To find which of 12 crystals of space group Pmm2 has a density of 7.39 g/cm³, within 0.40 g/cm³, we run r2SCAN calculations in VASP on one candidate at a time. The mean atomic mass of every candidate is already known:

| candidate | mean atomic mass (u) |
|---|---|
| Zn3HgSe2S2 | 77.35 |
| TaNbCN | 74.97 |
| GaBSbAs | 69.30 |
| TaMoN2 | 76.23 |
| LiScTeS | 52.89 |
| TaNbW2C2N2 | 86.70 |
| WMoN2 | 76.95 |
| TiCu6Mo | 65.64 |
| PtRuW2 | 165.96 |
| Mg2ZnCdO4 | 36.30 |
| CaMgAsI | 66.55 |
| YHf2Nb | 134.70 |

We can use a trend from earlier results: in crystals of space group Pmm2, a higher mean atomic mass usually comes with a higher density. Candidate one is LiScTeS, and its density is 3.88 g/cm³. Since the value is too low, the next candidate has a higher mean atomic mass: WMoN2 with 76.95 u, giving 12.60 g/cm³. Draw a straight line through the last two results: it reaches the target at a mean atomic mass of about 62.57 u. Among those left, TiCu6Mo with 65.64 u is nearest. Its result is 8.65 g/cm³. The search ends here without a match. From the results so far and the search rule, the crystal we want should have a mean atomic mass between 52.89 u and 65.64 u, but none of the untried candidates falls in that range. The closest result was that of TiCu6Mo, at 8.65 g/cm³.